A band gap of 2.560 eV, within 0.100 eV, is sought among 13 crystals that contain hafnium. Candidates are calculated one after another with PBE in the unnamed plane-wave code. The following table shows the formation energy for each candidate, taken from earlier calculations.

| candidate | structure | formation energy (eV/atom) |
|---|---|---|
| Hf3Ti2Ta3Si8 | Pmm2 | -0.38 |
| Hf2TiSnO8 | P2 | -2.86 |
| LaHf2CuO6 | P4/mmm | -2.78 |
| ZrHfMo2O8 | P2/m | -2.48 |
| Hf2MoN3 | Immm | -1.18 |
| HfTiTaO6 | Imm2 | -2.86 |
| Hf5N5O2 | C2/m | -2.03 |
| Hf3SnO8 | Immm | -2.96 |
| ZrHfTi2S8 | Amm2 | -1.13 |
| BaSrHfTiO6 | Pmm2 | -3.21 |
| HfNi4As2 | P4_2/mnm | -0.49 |
| HfTiSiGe | Pmma | -0.43 |
| HfCoO3 | R-3 | -2.20 |

Earlier results for crystals that contain hafnium suggest a rule. A higher formation energy mostly comes with a smaller band gap. Candidates were chosen with this in mind.

First, ZrHfTi2S8 is tried. It gives a band gap of 0.202 eV.

The result is below the target. So the next candidate has a lower formation energy: Hf3SnO8, at -2.96 eV/atom. It gives 2.595 eV.

The crystal meets the condition. The search took two runs.